Target: a mean nearest-neighbour distance of 2.4207 Å ± 0.0010 Å for GaAs (wurtzite). Parameter varied: thickness of a film with (10-10) faces. Method: r2SCAN, GPAW 26.7.0. The available settings are limited to 3.4, 6.9, 10.3 and 13.7 Å, and each run uses one of these.

The first run is made at 3.4 Å and gives 2.4072 Å.

Since the result at the extreme setting was already too low, the search continues on the one remaining side with 10.3 Å, which gives 2.4212 Å. The result agrees with the target of 2.4207 Å to within the tolerance, so the search is complete after two runs.